# Control of band gap in Zr2TiGeO8 (Cm) by biaxial strain in the (100) plane

We determine the biaxial strain in the (100) plane at which the band gap of Zr2TiGeO8 (Cm) reaches 3.153 eV to within 0.007 eV, using TPSS calculations in VASP. The geometries used here were obtained from earlier relaxations with r2SCAN. The search is restricted to the discrete settings 0, +1, +2 and +3 %.

The search begins at 0 %, where the value is 3.291 eV. With the extreme setting yielding an excessive value in the first run, the remaining candidates all lie on a single side. The subsequent calculation at +2 % returns 3.194 eV. The last two runs, joined by a straight line, indicate a setting of about +2.8 %. The nearest available choice is +3 %, returning 3.148 eV. The result agrees with 3.153 eV to within the tolerance, so the search ends here, after three runs in total.